I want the pressure at which CO2 (P6_222) has a band gap of 8.05 eV, to within 0.03 eV. The runs are mBJ calculations in VASP. The structures were relaxed beforehand with r2SCAN, not with the method used here. Runs are possible at 0, 3, 6, 9 and 12 GPa only, so I have to work with those points.

Starting point: 0 GPa, giving 7.89 eV. My first run was at one end of the range of settings, and its value came out too low. That leaves only settings on one side, so I ran 6 GPa next. It gives 8.23 eV. Drawing a straight line through the last two results, I expect the target near 2.8 GPa. I run the closest setting, 3 GPa, and get 8.06 eV. That is inside the tolerance, and I need no further runs.